### Finding the share of P replaced by As that gives Al2Ga2P3N (Cm) a chosen lattice parameter c

The task is to find the share of P replaced by As at which Al2Ga2P3N (Cm) has a lattice parameter c of 7.5211 Å. A result within 0.0100 Å counts. We use PBE in VASP 6.6.1. Runs are possible at 0, 33.3, 66.7, 83.3 and 100 %, and at no other setting.

Our starting point is 100 %. There the value is 7.6901 Å. We started at the extreme setting. The value was too high. So we can only move in one direction, and 83.3 % comes next. It gives 7.6425 Å.

Draw a straight line through the last two runs. It reaches the target at about 41 %. The nearest available setting is 33.3 %. It gives 7.5241 Å. This is close enough to the target of 7.5211 Å. We stop here.